**Finding the biaxial strain in the (0001) plane at which CrMoN2 (P6_3/mmc) reaches a chosen volume per atom**

For CrMoN2 (P6_3/mmc), the question is what biaxial strain in the (0001) plane gives a volume per atom of 9.332 Å³, within 0.020 Å³. Runs at different settings were calculated in the chgnet package with CHGNet 0.3.0. Calculations can only be carried out at the following settings: 0, +1.2, +2.4 and +3.6 %.

At +1.2 %, the first calculation gives 9.220 Å³. The current result is too low. From physics it is known that stretching a crystal usually gives it more volume. Following this, the next run used +2.4 % and gave 9.334 Å³. This meets the target of 9.332 Å³ within the tolerance, and the search ends.